# A target minimum direct gap among crystals of space group Cm that contain oxygen

Which of 11 crystals of space group Cm that contain oxygen comes to a minimum direct gap of 3.172 eV, within 0.090 eV, is found by calculating the candidates one after another with PBE in the unnamed code. Here is the formation energy for each candidate, as found in earlier calculations.

\begin{tabular}{lr}
\hline
candidate & formation energy (eV/atom) \\
\hline
Na4SiGeO6 & -2.054 \\
ZrWN2O2 & -1.674 \\
MgHfO3 & -3.065 \\
In2SiGeO7 & -1.902 \\
ZnCdGe2O4 & -1.103 \\
Y2TaSbO8 & -2.722 \\
Ga2SiGeO7 & -1.969 \\
Y2SiGeO7 & -2.902 \\
Y2TaNO8 & -2.129 \\
Al2SiGeO7 & -2.502 \\
HfSiGeSnO8 & -2.218 \\
\hline
\end{tabular}

The choice of candidates is guided by what earlier results show for crystals of space group Cm that contain oxygen: a higher formation energy usually comes with a smaller minimum direct gap.

We start with ZnCdGe2O4. Its minimum direct gap is 1.438 eV. To bring the value up toward the target, we take Ga2SiGeO7, with a lower formation energy of −1.969 eV/atom. Its result is 2.506 eV. A straight line through the last two results puts the target at a formation energy of about −2.509 eV/atom. Of the candidates left, Al2SiGeO7 comes nearest (−2.502 eV/atom), and it gives 3.488 eV. Joining the last two results with a straight line points to a formation energy near −2.330 eV/atom. The closest remaining candidate is HfSiGeSnO8, at −2.218 eV/atom, which yields 2.757 eV. After four runs, the search comes up empty. The results point to a formation energy somewhere between −2.502 eV/atom and −2.218 eV/atom for the wanted crystal, but no remaining candidate has one there. The nearest was Al2SiGeO7, at 3.488 eV.